Pressure required for a target maximum zone-centre phonon frequency without LO shift in RbCl (rock salt)

Calculations with PET-OMAD-S in UPET 0.3.1 determine the pressure at which the maximum zone-centre phonon frequency without LO shift of RbCl (rock salt) comes to 117 cm⁻¹, within 2 cm⁻¹. Runs are available only at 0, 0.5, 1 and 2 GPa.

Starting at 0 GPa gives a value of 111 cm⁻¹. The starting setting lay at the limit of the range, and its value was below the target. All remaining candidates lay on one side of it. 1 GPa was tried next and gave 128 cm⁻¹. A straight line through the last two runs reaches the target at about 0.35 GPa. The nearest available setting, 0.5 GPa, gives 120 cm⁻¹. The target of 117 cm⁻¹ falls between the results of the neighbouring settings 0 GPa and 0.5 GPa. No setting lies between them, and neither result is within the tolerance. 0.5 GPa gives the closest value, 120 cm⁻¹. Linear interpolation estimates the crossing at about 0.33 GPa.